Sought here is the strain along [001] under uniaxial stress that gives MgZnW2O8 (P2) an effective electron mass of 1.666 mₑ within 0.020 mₑ. The values come from PBEsol in VASP 6.6.1. Runs are possible only at -1, -0.5, 0, +0.5 and +1 %.

A first calculation at +1 % returns 1.915 mₑ.
With the first run at a limit of the range and its value too high, the remaining choices all lie on one side. The run at +0.5 % yields 1.809 mₑ.
A straight line through the last two runs reaches the target at about -0.17 %. The nearest available setting, 0 %, gives 1.711 mₑ.
Not yet far enough. At -1 %, further along, the value is 1.605 mₑ.
By a linear estimate, the target lies at about -0.42 %. Running at the nearest setting, -0.5 %, yields 1.671 mₑ.
The target of 1.666 mₑ is met within the tolerance, and the search is complete after five runs.